Which of 13 crystals of space group C2/m has a bulk modulus of 102 GPa, within 9 GPa? To answer this, the bulk modulus is calculated for one candidate at a time with MACE-MPA-0 in MACE.

Values of the volume per atom, taken from earlier calculations, are shown for every candidate in the table.

| candidate | volume per atom (Å³) |
|---|---|
| FeRuBi2O6 | 13.1 |
| KBaFe4As4 | 19.5 |
| Ta2Mo3 | 16.7 |
| Pd2RhIr | 14.7 |
| CoNi2Pt | 12.3 |
| ZrNbCo4Si4 | 13.0 |
| In4TeSeO4 | 19.5 |
| Fe2PdPt | 14.2 |
| Ta3NbC4 | 11.3 |
| Sc3Al2N5 | 10.3 |
| Fe3Ni2AgPt6 | 14.3 |
| Li5TaSe5 | 21.3 |
| CuAu2Pt3 | 15.8 |

Guided by earlier results for crystals of space group C2/m, in which a larger volume per atom mostly came with a lower bulk modulus, the search picks its candidates accordingly. Calculation begins with Li5TaSe5, which gives 33 GPa. Since the result falls short of the target, the next candidate is KBaFe4As4, with a smaller volume per atom of 19.5 Å³. Its result is 94 GPa. In total two runs were needed to find the crystal that was looked for.